Picking one of the crystals that contain hafnium by its transverse speed of sound

Among 13 crystals that contain hafnium, one with a transverse speed of sound of 2.200 km/s is wanted. Results within 0.090 km/s count as a match. The transverse speed of sound comes from SevenNet-0 calculations in SevenNet, done for one candidate after another.

The next table shows one value per candidate. It is the volume per atom, taken from earlier calculations.

```
candidate    structure  volume per atom (Å³)
Hf2SiGeO8          P-1                 10.66
Hf2TiSi3C6        P31m                 12.44
ScHfGa4           Pmmm                 17.72
ZrHf3N4           Cmmm                 11.85
HfTa2Nb2C5         R3m                 11.57
Na2Hf3Cl8         R-3m                 23.21
Hf2Ti2NbC4N       Imm2                 11.30
HfVWC2             R3m                 12.24
ZrHf3N4          P-6m2                 11.84
Hf3Co3Si2Ge      P-62m                 14.77
HfSi2C3           P3m1                 12.15
Hf2AlCu           P3m1                 18.49
Hf6C5N           P-3m1                 12.42
```

Among crystals that contain hafnium, a larger volume per atom mostly goes with a lower transverse speed of sound. This is known from earlier results. It helps us choose the next candidate. For the first run, I chose HfTa2Nb2C5. Its calculated transverse speed of sound is 3.452 km/s. This is too high. The next choice is ScHfGa4, which has a larger volume per atom of 17.72 Å³. Its result is 1.386 km/s. The last two results define a straight line. On this line, the target lies at a volume per atom of about 15.30 Å³. The next candidate is Hf3Co3Si2Ge, with 14.77 Å³. It gives 2.256 km/s. The result lies within the tolerance. This crystal is the answer, found after three runs.